# Biaxial strain in the (0001) plane required for a target volume per atom of CaLiP (P-62m)

Target: a volume per atom of 19.157 Å³ for CaLiP (P-62m), within 0.040 Å³, set by biaxial strain in the (0001) plane. Runs use PBEsol in VASP 6.6.1. Calculations are available only at -1, 0, +1 and +2 %.

Starting at 0 % gives 18.871 Å³. With the value too low and given that stretching a crystal usually gives it more volume, the next run uses +2 %. It gives 19.463 Å³. A straight line through the last two runs reaches the target at about +1.0 %. The nearest available setting, +1 %, gives 19.165 Å³. The target 19.157 Å³ is met within the tolerance, which ends the search after three runs.